Search over thickness of a film with (110) faces for a target work function of TaVC2 (P4/mmm)

I wanted to know at which thickness of a film with (110) faces the work function of TaVC2 (P4/mmm) reaches 3.76 eV, within 0.02 eV. I answered this with calculations using PBE in the unnamed plane-wave code. My runs can be set up at 4.3, 6.5, 8.6 and 10.8 Å and nowhere else.

I started at 8.6 Å, which gives 3.80 eV. The value is too high. With a single run the direction is not yet clear, so I tried 10.8 Å next, which gives 3.88 eV. That moved away from the target, so the next run was on the other side, at 4.3 Å. The result is 3.57 eV. The target lies between the results at 4.3 Å and 8.6 Å, so I ran 6.5 Å, which lies between them. It gives 3.76 eV. This is within the tolerance, so I ended the search here.